Calculations with LDA, run in the unnamed plane-wave code, were set up to find the biaxial strain in the (010) plane at which the volume per atom of Si4Ge2C (Cm) reached 16.69 Å³, give or take 0.05 Å³. Only a fixed set of settings was available for the simulations: -3, -2, -1 and 0 %.

The search began at 0 %, which gave 17.09 Å³. With the current value too high, the search drew on a basic fact: stretching a crystal usually gives it more volume. Following it, the next run was made at -1 % and gave 16.84 Å³. According to a linear estimate from the last two points, the target lay at about -1.6 %. The run at -2 %, the nearest setting, gave 16.61 Å³. No setting hit the mark. The neighbours -2 % and -1 % bracketed 16.69 Å³, yet both missed by more than the tolerance allowed. Of the two, -2 % came closest, with 16.61 Å³, and a straight line through both results crossed the target near -1.7 %.